# The minimum direct gap of crystals that contain beryllium: finding a suitable crystal

Among 12 crystals that contain beryllium, we seek one whose minimum direct gap is 3.09 eV, to within 0.20 eV. Each candidate is calculated in turn with PBE+D3(BJ), using GPAW. Before these calculations, the structures were relaxed with a different method, PBEsol. Each candidate's mean atomic mass is known already, and the table below lists it.

| candidate | structure | mean atomic mass (u) |
|---|---|---|
| BeO | wurtzite | 12.51 |
| LiBe2BO3F2 | R32 | 13.53 |
| BeTe | wurtzite | 68.31 |
| ZnBeO2 | I-42d | 26.60 |
| BeTe | zinc blende | 68.31 |
| Be2Cd2TeSe3 | P3m1 | 75.92 |
| Be3CdTe4 | Cm | 81.23 |
| Zn6BeHgS8 | P3m1 | 53.65 |
| BeCdSeS | R3m | 58.11 |
| KBe2BO3F2 | R32 | 17.10 |
| BeSe | zinc blende | 43.99 |
| ZnBeSe2 | R3m | 58.08 |

For crystals that contain beryllium, earlier results indicate that the minimum direct gap is mostly smaller where the mean atomic mass is higher. The choice of candidate is guided accordingly. For Be3CdTe4, the first candidate, the minimum direct gap is found to be 2.12 eV. Too low a value calls for a lower mean atomic mass. The next candidate is BeTe (wurtzite), at 68.31 u, and it yields 2.95 eV. This meets the requirement, and the search is complete after two runs.